The question is which of 11 crystals of two elements has a density of 16.3 g/cm³ within 0.4 g/cm³. To answer it, we calculate the density with PBE in VASP 6.6.1, taking the candidates one by one.

As a guide, the following table gives the known mean atomic mass of each candidate.

```
candidate	structure	mean atomic mass (u)
MnPt	P4/mmm	125
Nb5O	F-43m	80
RbBr	R3m	83
Sr3Pt	I4/mmm	114
Ta5W	Pmmm	181
PdRh2	fluorite	104
Ba2Be	Pn-3m	95
RbW2	P6/mmm	151
B3P2	P1	19
AgI2	P6/mmm	121
InH	P6/mmm	58
```

Among crystals of two elements, a higher mean atomic mass has mostly gone together with a higher density in earlier results. We use this trend to decide which candidate to try next.

The search opens with RbBr, whose calculated density is 2.3 g/cm³. Since the value is too low, the search turns to a higher mean atomic mass, choosing Ta5W (181 u). It gives 16.5 g/cm³. That falls within the tolerance, so the search ends here with this crystal after two runs.